Target: a density of 10.87 g/cm³ for FeRu (P4/nmm), within 0.02 g/cm³. Variable: biaxial strain in the (001) plane. Method: PBEsol in VASP. Only the following settings are available: -1.5, 0, +1.5 and +3 %.

A first calculation at +1.5 % yields 10.63 g/cm³. Because stretching a crystal usually lowers its density and the current value is too low, the next setting to try is -1.5 %. This yields 10.87 g/cm³. This lies within the tolerance. The search ends.